We have 16 germanium-doped crystals that contain aluminium. We want one with a change in volume per atom of -0.21 %, give or take 0.05 %. Each candidate is calculated separately with PBEsol in GPAW 26.7.0. The table below lists the distance to the site's neighbours for each candidate. These values come from earlier calculations.

| candidate | crystal structure | defect | mean distance to neighbours (Å) |
|---|---|---|---|
| AlInSbAs | P3m1 | Ge-doped, cell of 36 atoms | 2.639 |
| Al3Ga2InAs6 | Cm | Ge-doped, cell of 24 atoms | 2.531 |
| AlGa3SbAs3 | Pm | Ge-doped, cell of 32 atoms | 2.540 |
| AlAs | wurtzite | Ge-doped, cell of 36 atoms | 2.518 |
| Al3InAs4 | I4/mmm | Ge-doped, cell of 32 atoms | 2.680 |
| AlGa | R-3m | Ge-doped, cell of 32 atoms | 2.892 |
| YScAl4N6 | Cm | Ge-doped, cell of 36 atoms | 2.394 |
| Al3Ga2Sb2As3 | R3m | Ge-doped, cell of 30 atoms | 2.552 |
| Al4Sb3P | Pmm2 | Ge-doped, +2% biaxial strain in the (001) plane, cell of 32 atoms | 2.512 |
| AlGa4As5 | R3m | Ge-doped, cell of 30 atoms | 2.509 |
| NbAl3 | I4/mmm | Ge-doped, cell of 36 atoms | 2.825 |
| Al2InP3 | P3m1 | Ge-doped, cell of 24 atoms | 2.428 |
| AlCuTe2 | I-42d | Ge-doped, cell of 32 atoms | 2.745 |
| Ga3AlAs4 | Cm | Ge-doped, cell of 32 atoms | 2.501 |
| TiNb3Al2C2 | P3m1 | Ge-doped, cell of 32 atoms | 2.945 |
| Al5AsP4 | I-4m2 | Ge-doped, cell of 30 atoms | 2.449 |

Earlier results give us a hint for germanium-doped crystals that contain aluminium. Those with a larger distance to the site's neighbours mostly have a smaller change in volume per atom. We let this guide the choice.

First up is Ge-doped AlGa4As5, which gives 0.91 %.

That is too high. So we want a crystal whose distance to the site's neighbours is larger. We take Ge-doped Al3InAs4, with a distance to the site's neighbours of 2.680 Å. It gives 0.27 %.

A linear estimate from the last two points says the distance to the site's neighbours should be about 2.808 Å. The closest remaining candidate is Ge-doped NbAl3, with 2.825 Å. Its result is -0.19 %.

This meets -0.21 % within the tolerance. So the search has found its crystal.